Exercise: tuning the maximum zone-centre phonon frequency without LO shift of Ti2O (CdI2 type) through the biaxial strain in the (0001) plane

The task is to find the biaxial strain in the (0001) plane that brings the maximum zone-centre phonon frequency without LO shift of Ti2O (CdI2 type) to 496.96 cm⁻¹, within 2.00 cm⁻¹. Each run is a calculation with PBE in CP2K. Runs are possible only at the settings -4.5, -3, -1.5 and 0 %.

Step 1: run at 0 %. The value is 480.35 cm⁻¹.

A first result below the target at the outermost setting leaves only one direction open. The search therefore turns to -1.5 % and finds 490.78 cm⁻¹.

A straight line through the last two runs reaches the target at about -2.4 %. The nearest available setting is -3 %. It gives 500.91 cm⁻¹.

Look at the neighbouring settings -3 % and -1.5 %. Their results bracket 496.96 cm⁻¹. Both miss the tolerance. The best available choice is -3 %, at 500.91 cm⁻¹. Interpolating linearly gives an estimate of about -2.4 %.